Which of the 10 films that contain nickel has a work function of 4.12 eV, give or take 0.04 eV? I checked one candidate at a time with PBEsol calculations in VASP 6.6.1.

I have listed the mean nearest-neighbour distance for every candidate below, as known from earlier calculations.

```
candidate        crystal structure    film  mean nearest-neighbour distance (Å)
Ni2Cu3(100)                   C2/m   7.2 Å                                2.416
Al5Ni(100)                    C2/m   6.7 Å                                2.644
TiAl2CoNi2(010)               Amm2   6.2 Å                                2.431
TiNiS2(010)                   Imm2  11.2 Å                                2.257
FeNi(11-20)                   R-3m   7.4 Å                                2.391
FeNiB2(110)                   Amm2   6.2 Å                                1.910
Ce2NiSi3(11-20)              P-6m2   4.0 Å                                2.451
NiCu3(010)                    C2/m   7.5 Å                                2.424
NiGe(100)                     Pnma  10.6 Å                                2.342
ZrNiSi2(100)                Pmn2_1   3.9 Å                                2.405
```

The guide here was a trend from earlier results for films that contain nickel, in which a larger mean nearest-neighbour distance mostly comes with a smaller work function.

The first candidate was FeNiB2(110), and its work function came out as 5.37 eV. That is too high, so the next candidate needed a larger mean nearest-neighbour distance: TiAl2CoNi2(010), with 2.431 Å. It gave 4.71 eV. Since the result was too high, I moved to a crystal with a larger mean nearest-neighbour distance, Al5Ni(100) (2.644 Å), and got 4.14 eV. This one fits, and the search ended after three runs.